Goal: find one of 10 gallium-doped crystals with a substitution energy of 1.13 eV, within 0.10 eV. Candidates are calculated one by one with PBEsol in VASP. Earlier calculations provide the distance to the site's neighbours for all candidates, as listed here.

| candidate | crystal structure | defect | mean distance to neighbours (Å) |
|---|---|---|---|
| SiSn2C | P-4m2 | Ga-doped, cell of 32 atoms | 2.2590 |
| Zn4CdSe4S | R3m | Ga-doped, cell of 30 atoms | 2.5347 |
| Nb3Ge | Pm-3n | Ga-doped, cell of 32 atoms | 2.8705 |
| MgZnSe2 | P3m1 | Ga-doped, cell of 36 atoms | 2.5757 |
| SiGeO4 | C222_1 | Ga-doped, cell of 24 atoms | 1.8214 |
| Al2CoNi | P4/mmm | Ga-doped, cell of 32 atoms | 2.5569 |
| Si3Ge3N8 | Cc | Ga-doped, cell of 28 atoms | 1.8906 |
| Si3N4 | P6_3/m | Ga-doped, cell of 28 atoms | 1.8706 |
| WSiGe | I4mm | Ga-doped, cell of 27 atoms | 2.6694 |
| TiSiO4 | P321 | Ga-doped, cell of 36 atoms | 1.8125 |

The choice follows a trend seen in earlier results for gallium-doped crystals. When the distance to the site's neighbours is larger, the substitution energy is mostly lower.

Candidate 1 is Ga-doped Si3N4, with a result of 3.55 eV.

Too high. We pick a candidate with a larger distance to the site's neighbours, Ga-doped Zn4CdSe4S (2.5347 Å). The result is 1.09 eV.

This crystal meets the target of 1.13 eV. The search ends here.